Among 10 crystals of four elements, one with a formation energy of -1.88 eV/atom, within 0.10 eV/atom, is sought. Calculations with r2SCAN in VASP are run one candidate at a time. The table below shows the volume per atom for each candidate. The values come from earlier calculations.

| candidate | structure | volume per atom (Å³) |
|---|---|---|
| TaSi5Ge3C3 | Cm | 15.105 |
| MgZn6SnO8 | Cm | 12.584 |
| InAuPdSn | F-43m | 20.075 |
| HfVIr2O8 | C222 | 12.220 |
| YSc3In2N6 | Amm2 | 12.470 |
| RbNaBeF4 | P6_3 | 16.204 |
| TiTaNb2O8 | Pmmm | 11.559 |
| TaPbNO2 | P4/mmm | 13.368 |
| Ti2TaPd3Ge3 | Amm2 | 15.632 |
| AlIn3Sb3N | R3m | 27.527 |

Earlier results for crystals of four elements show a trend. Those with a larger volume per atom mostly have a higher formation energy. We use this to guide the choice.

TaSi5Ge3C3 is the first candidate. It gives 0.20 eV/atom.

Since the value is too high, we move to a smaller volume per atom. The candidate is HfVIr2O8 (12.220 Å³), which gives -1.89 eV/atom.

The value fits the target within the tolerance. The search ends after two runs.